Ca3GeS (Imma): finding the strain along [010] under uniaxial stress that gives a chosen minimum direct gap

This search looks for the strain along [010] under uniaxial stress that brings the minimum direct gap of Ca3GeS (Imma) to 0.594 eV, with a tolerance of 0.006 eV, using PBEsol calculations run in the unnamed plane-wave code. Only the settings -4.5, -3, -1.5 and 0 % were available for the runs.

At 0 %, the starting point, the result is 0.625 eV. Since the value from the first run is too high and that run already used the end of the range, every remaining candidate lies on one side. The next candidate, −1.5 %, gives 0.591 eV. The search is therefore complete after two runs.